This part asks at which biaxial strain in the (010) plane the in-plane stress of Zr5Hf2N7 (C2/m) comes to -5.760 GPa, with a tolerance of 1.000 GPa. To answer this, calculations were run with PET-OMat-S in UPET 0.3.1. It should be kept in mind that runs are possible only at -2.4, -1.2, +1.2 and +2.4 %.

A first run is made at -2.4 %, and it gives -11.851 GPa. At this stage the value is too low. Since more stretching needs more tensile stress, the search moved to -1.2 %, and the calculation there gave -5.578 GPa. This meets the target of -5.760 GPa within the tolerance, and the search ends. Interpolation between the runs gives about -1.23 % as the setting for exactly -5.760 GPa.